The target was a minimum direct gap of 1.29 eV, within 0.03 eV, for Al3GaIn2P2N4 (P1), to be reached by choosing the biaxial strain in the (001) plane. The calculations were done with PBE in VASP. Runs were possible only at 0, +1.2, +2.4 and +3.6 %.

The first calculation was done at 0 % and gave 1.45 eV. Starting from an extreme setting gave a value that was too high. With every remaining setting on one side, +2.4 % was tried next, and the result was 1.09 eV. A straight line through the last two runs reached the target at about +1.1 %. The nearest available setting was +1.2 %, which gave 1.27 eV. The result matched the target of 1.29 eV within the tolerance, and no further runs were made.